The task is to find the biaxial strain in the (001) plane at which the in-plane stress of Mn6PtRuN2 (P4/mmm) reaches 2.9 GPa, within 0.4 GPa. Calculations with MACE-MPA-0 in MACE answer this. Calculations are available only at -1.5, -0.75, +0.75 and +1.5 %.

The search starts at -1.5 %. The result is -4.8 GPa. A result that is too low calls for a change of setting. The change is chosen because more stretching needs more tensile stress. -0.75 % is taken next. It yields -2.2 GPa. A straight line through the last two runs reaches the target at about +0.72 %. The nearest available setting is +0.75 %. It gives 1.9 GPa. Further in the same direction lies +1.5 %. The run there gives 3.7 GPa. Between +0.75 % and +1.5 % there is no further setting. Their results enclose the target of 2.9 GPa. Neither lies within the tolerance. +1.5 % is closest, with 3.7 GPa. The target would be reached at about +1.17 % on a straight line.